Calculations with PBEsol in GPAW are used to find the biaxial strain in the (001) plane that brings the strain normal to the plane of SiGe3 (P2_1/m) to -0.977 % within 0.100 %. Calculations are available only at the following settings: -2, -1, +1 and +2 %.

At -1 %, the initial run gives 0.511 %. At this stage the result is too high. It is known that a crystal that is stretched in a plane usually gets thinner across it. The search therefore moves to +1 %, where the value is -0.543 %. Drawing a straight line through the two most recent results gives an estimate of about +1.8 %. At +2 %, the nearest setting available, the value is -0.978 %. This is within the tolerance of the target, and the search ends.